Finding a crystal with a wanted formation energy among crystals of space group R3m that contain sulfur

We calculate the formation energy of 12 crystals of space group R3m that contain sulfur with PET-MAD-S 1.6+D3(BJ) in UPET 0.3.1, one candidate at a time, until one comes within 0.010 eV/atom of −0.780 eV/atom.

Earlier calculations give the volume per atom of all candidates, collected in the following table.

```
candidate    volume per atom (Å³)
ZnIn2S4                     22.66
MgZn4SeS4                   20.45
Zn3Cd2S5                    21.44
Al4TeSe2S                   25.44
Al2SeS                      23.27
In2SeS                      27.68
Ga2SeS                      22.83
NaGaTeS                     28.91
In4TeSe2S                   29.87
Zn2Cd3Se2S3                 23.87
ZnCd3Te3S                   30.24
Cd7Se3S4                    26.36
```

In earlier results for crystals of space group R3m that contain sulfur, the formation energy was mostly higher where the volume per atom was larger. We use that to pick the next candidate.

1. To begin, we calculate ZnCd3Te3S and obtain −0.604 eV/atom.
2. Above target. Going to a smaller volume per atom, we calculate Cd7Se3S4 (26.36 Å³) and get −0.800 eV/atom.
3. The last two results, joined by a straight line, point to a volume per atom near 26.76 Å³. Running In2SeS, whose volume per atom of 27.68 Å³ is the nearest among those left, gives −0.709 eV/atom.

The search ends here without a match. Based on the results so far and the rule that guided the search, the wanted crystal should have a volume per atom between 26.36 Å³ and 27.68 Å³, but none of the untried candidates falls in that range. The closest result came from Cd7Se3S4, at −0.800 eV/atom.